**Strain along [100] under uniaxial stress required for a given volume per atom in Si2Ge (C2/m)**

Calculations (TPSS, VASP) are used to find at which strain along [100] under uniaxial stress the volume per atom of Si2Ge (C2/m) equals 21.62 Å³, to within 0.03 Å³. Calculations can be carried out at 0, +1.2, +2.4 and +3.6 % and at no other settings.

The search begins at 0 %, which gives 21.27 Å³. Because stretching a crystal usually gives it more volume, and the value obtained so far is too low, the search was moved to +2.4 %. This run gave 21.62 Å³. This meets the target of 21.62 Å³ within the tolerance. No further runs were made.